We search 10 crystals of space group P4/mmm for a Young's modulus of 36.3 GPa, within 8.0 GPa, calculating one candidate after another with MACE-MPA-0 in MACE.

The table shows the mean nearest-neighbour distance of every candidate, taken from earlier calculations.

| candidate | mean nearest-neighbour distance (Å) |
|---|---|
| TiMoN2 | 2.14 |
| TiAlAg2 | 2.80 |
| NbCoRu2 | 2.70 |
| NbVC2 | 2.17 |
| NbCo6Mo | 2.55 |
| TiAlIr2 | 2.67 |
| YCd4SbS2O2 | 2.47 |
| GeSnPb2Se4 | 3.03 |
| Cu6PbSb | 2.75 |
| LaPb2Bi | 3.46 |

In earlier results for crystals of space group P4/mmm, the Young's modulus was mostly lower where the mean nearest-neighbour distance was larger. This tells us which candidate to try next. The first calculation, for TiMoN2, gives a Young's modulus of 218.4 GPa. That is too high, so the next pick has a larger mean nearest-neighbour distance: TiAlIr2, at 2.67 Å. It gives 253.7 GPa. The result for TiAlIr2 moved away from the target, against the rule of thumb, so mean nearest-neighbour distance is not all that counts. We continue. Since that is too high, we choose LaPb2Bi, with a larger mean nearest-neighbour distance of 3.46 Å, and obtain 39.0 GPa. So this crystal is the one we were looking for.